**Selecting from crystals that contain tungsten a crystal with a chosen Fermi velocity**

Calculations with PBE in SIESTA 5.4.2 are used to find which of 12 crystals that contain tungsten has a Fermi velocity of 6.981 ×10⁵ m/s, within 0.200 ×10⁵ m/s. They are made for one candidate at a time. A word on the structures: they were relaxed with PBEsol before the calculations reported here.

Before any calculation, we have the mean atomic mass of each candidate, as listed below.

```
candidate  structure  mean atomic mass (u)
MnW2Si       Heusler                 112.7
W2SiGe         P-6m2                 117.1
AlWN2           P3m1                  59.7
TaWC            P3m1                 125.6
Nb3W          P4/mmm                 115.6
WC              Cmcm                  97.9
TaNbW2        P4/mmm                 160.4
TiAlWMo        F-43m                  88.7
AlCuWMo        F-43m                  92.6
Co2W          I4/mmm                 100.6
WMo        CsCl type                 139.9
TiW           P2_1/m                 115.9
```

Earlier results for crystals that contain tungsten show that those with a higher mean atomic mass mostly have a higher Fermi velocity. This guides the choice of the next candidate.

The first candidate is AlWN2, whose Fermi velocity comes out as 2.434 ×10⁵ m/s.

This is too low, so the next candidate should have a higher mean atomic mass: TaWC, with a mean atomic mass of 125.6 u. It gives 6.818 ×10⁵ m/s.

The result meets the target of 6.981 ×10⁵ m/s within the tolerance, and this crystal is the one sought.